The goal is a volume per atom of 12.34 Å³ for TiSnPb2O6 (P4mm), with a tolerance of 0.04 Å³. We vary the pressure and calculate each case with LDA in SIESTA 5.4.2. The available settings are limited to 0, 3, 6 and 12 GPa. Other settings cannot be computed.

A first calculation at 12 GPa gives 11.95 Å³. Here the result is too low. Since pressure lowers the volume per atom, we can tell where to look rather than guess. The next run uses 6 GPa, and it yields 12.32 Å³. This meets the target of 12.34 Å³ within the tolerance. The search took two runs.